For BaTiO3 (cubic perovskite), the biaxial strain in the (001) plane is varied until the density comes to 5.813 g/cm³ within 0.020 g/cm³. Method: PBE, program: CP2K 2026.2. The available settings are limited to -1.2, 0, +1.2 and +2.4 %.

A first run at -1.2 % gives 5.959 g/cm³. Because stretching a crystal usually lowers its density, and the value obtained so far is too high, the search was moved to 0 %. This run gave 5.870 g/cm³. A straight line through the last two runs reaches the target at about +0.8 %. The nearest available setting, +1.2 %, gives 5.780 g/cm³. The target of 5.813 g/cm³ is bracketed by the results for 0 % and +1.2 %, and these settings are neighbours, but both results are outside the tolerance. The search therefore ends without a setting. The closest result is 5.780 g/cm³, obtained with +1.2 %. A straight line between the two results gives about +0.8 %.

The runs are summarised in the following table, in order of execution.

\begin{tabular}{lr}
\hline
strain (\%) & density (g/cm³) \\
\hline
-1.2 & 5.959 \\
0 & 5.870 \\
1.2 & 5.780 \\
\hline
\end{tabular}